**Finding the biaxial strain in the (0001) plane that gives MoN (P6_3/mmc) a chosen in-plane stress**

At which biaxial strain in the (0001) plane does the in-plane stress of MoN (P6_3/mmc) come to -16.0 GPa, within 1.0 GPa? I used PBE calculations in VASP 6.6.1 to find out. Calculations are possible at -2, -1, +1 and +2 % only, and at no other setting.

I started at -1 %, which gives -7.4 GPa. So far the value is too high. Since more stretching needs more tensile stress, I moved to -2 %, which gives -15.4 GPa. The result meets the target of -16.0 GPa within the tolerance, so the search ends after two runs.